To find out at which biaxial strain in the (001) plane the volume per atom of Ni2PCl (P-4m2) equals 15.9 Å³ within 0.1 Å³, a series of PBE runs was made in VASP 6.6.1. Keep in mind that results exist only at 0, +1, +2 and +3 %.

At +3 %, the first result is 16.5 Å³. The value so far is too high. Since stretching a crystal usually gives it more volume, the next setting to try is +1 %, which gives 16.1 Å³. Drawing a straight line through the last two results puts the target near 0.0 %. The nearest setting we can use is 0 %, with a result of 15.9 Å³. It is within the tolerance, so the search is done after three runs.